The density of ZnHgSeS (R3m) was calculated with Quantum ESPRESSO 7.5 at the PBEsol level for several values of the biaxial strain in the (0001) plane, until a value of 6.595 g/cm³ was reached within 0.020 g/cm³. The available settings are restricted to -3, -1.5, 0, +1.5 and +3 %.

A value of 6.849 g/cm³ resulted from the initial run at −3 %. The value obtained so far was too high. Since stretching a crystal usually lowers its density, the search moved to −1.5 %, which gave 6.719 g/cm³. From a straight line through the two most recent points, the target is expected at about −0.1 %. The run at 0 %, the nearest available setting, yielded 6.593 g/cm³. With this value, the target is reproduced within the tolerance, and the search was terminated.